Computational screening of sheets that contain oxygen by band gap

Which of 9 sheets that contain oxygen has a band gap of 0.36 eV, within 0.09 eV? We calculate band gap for one candidate at a time, at the rev-vdW-DF2 level with CP2K. As a starting point, the table below gives the mean nearest-neighbour distance of each candidate from earlier calculations.

```
candidate          form  mean nearest-neighbour distance (Å)
NbO2       single layer                                2.086
MoO3           2 layers                                1.777
WO2        single layer                                2.041
V2O5           2 layers                                1.708
WMoO6          2 layers                                1.784
ZrHfO4     single layer                                2.094
InBrO      single layer                                2.346
SnO2       single layer                                2.134
PbO        single layer                                2.265
```

For sheets that contain oxygen, earlier results show that a larger mean nearest-neighbour distance mostly goes with a larger band gap. This trend guides the choice of the next candidate. First in line is SnO2, with a band gap of 2.41 eV. Next is WMoO6, whose mean nearest-neighbour distance of 1.784 Å is smaller. Its result is 0.32 eV. Since this agrees with the target of 0.36 eV, the search ends with this crystal.